Runs with MACE-MPA-0 in MACE 0.3.16 determine at which biaxial strain in the (001) plane the strain normal to the plane of Nb5Ge3 (I4/mcm) equals -1.8 %, within 0.2 %. Our setup supports runs at -2, -1, +1 and +2 % only.

A first run at -2 % returns 2.0 %. The value so far is too high. Since a crystal that is stretched in a plane usually gets thinner across it, the search moves to -1 %, which gives 1.0 %. A straight line through the two latest results meets the target near +1.8 %, so the next run uses +2 % and returns -1.9 %. The target of -1.8 % is met within the tolerance, so no further run is needed.